I look among 9 sheets that contain bromine for one with an ionisation energy of 5.97 eV, within 0.04 eV. Each candidate is calculated separately with PBEsol in CP2K 2026.2. The table below lists the band gap of each candidate, taken from earlier calculations.

```
candidate   band gap (eV)
ZnSnBr6             1.856
Na2ReBr6            1.109
ZnSnI4Br2           1.031
Na2ReI4Br2          0.919
HgBr2               2.103
ZnSnI2Br4           1.368
ZnGeBr6             1.330
Na2ReI3Br3          0.958
Na2ReIBr5           1.052
```

Earlier results for sheets that contain bromine show that those with a larger band gap mostly have a higher ionisation energy. I use this to choose the next candidate.

I start with Na2ReBr6. The calculation gives 6.14 eV.

This is too high, so I take a crystal with a smaller band gap next: Na2ReI4Br2, whose band gap is 0.919 eV. It gives 5.95 eV.

This is the crystal I was after, which ends the search.